# Ti2SiPb3O9 (P4/mmm): setting the lattice parameter c by means of the pressure

The question is at which pressure the lattice parameter c of Ti2SiPb3O9 (P4/mmm) reaches 11.519 Å, within 0.010 Å. Calculations with PET-OMat-S in UPET 0.3.1 provide the answer. Calculations are available only at 0, 2.5, 5, 7.5 and 10 GPa, so the search is confined to these settings.

The first calculation, at 0 GPa, gives 11.568 Å. Because pressure usually shortens the lattice parameters, a result that is too high points to the side of the range where 2.5 GPa lies, and the run at that setting gave 11.514 Å. That result falls within the tolerance, which brought the search to an end.